For Al4CoCu2Ir (Cmm2), the aim is a volume per atom of 13.071 Å³, within 0.010 Å³, and the quantity to be varied is the strain along [010] under uniaxial stress. The calculations were carried out at the MACE-MPA-0 level in MACE 0.3.16. Calculations are, however, available only at 0, +0.75, +1.5 and +2.25 %, so the answer must be drawn from these settings alone.

A first calculation at 0 % produces 13.001 Å³. It is known that stretching a crystal usually gives it more volume. As the result obtained so far is too low, the search moves accordingly to +0.75 %, where the value is 13.048 Å³. Continuing in the same direction to +1.5 %, one obtains 13.099 Å³. Thus no available setting reproduces the target of 13.071 Å³ to within the tolerance. It lies between the values obtained for the adjacent settings +0.75 % and +1.5 %. The closer is +0.75 %, with 13.048 Å³, and interpolating in a straight line between the two gives about +1.09 %.